You want to know what isotropic strain brings the volume per atom of Ir (fcc) to 13.77 Å³, give or take 0.05 Å³. I find out with r2SCAN in the unnamed code. The available runs cover -2.84, -1.3, -1.01, 0 and +3.48 %, with nothing in between.

The first result, at 0 %, is 14.20 Å³. At this point the result is too high, and a stretched lattice has more volume per atom. That points to −1.3 %, and the run there gives 13.66 Å³.

Going by a straight line through the last two points, the target lies at about −1.04 %. So I take −1.01 %, the nearest setting, which gives 13.78 Å³. This meets the target 13.77 Å³ within the tolerance, so no further runs are needed.